The aim of this part of the work was to locate the pressure for which the lattice parameter a of CuPt (P4/mmm) equals 2.716 Å within a tolerance of 0.001 Å. The calculations were carried out with CHGNet 0.3.0 in the chgnet package. Since runs are possible only at 0, 1.5, 3, 4.5 and 6 GPa, the answer is restricted to these values.

At 4.5 GPa, the initial run gives 2.703 Å. It is known that pressure usually shortens the lattice parameters. As the current result was too low, this pointed to 3 GPa as the next setting, and the run there gave 2.707 Å. Drawing a straight line through the last two points suggests that the target is reached at roughly −0.4 GPa. At the nearest available setting, 0 GPa, the calculation yields 2.716 Å. The result is thus within the tolerance, and the search concluded after three runs in total.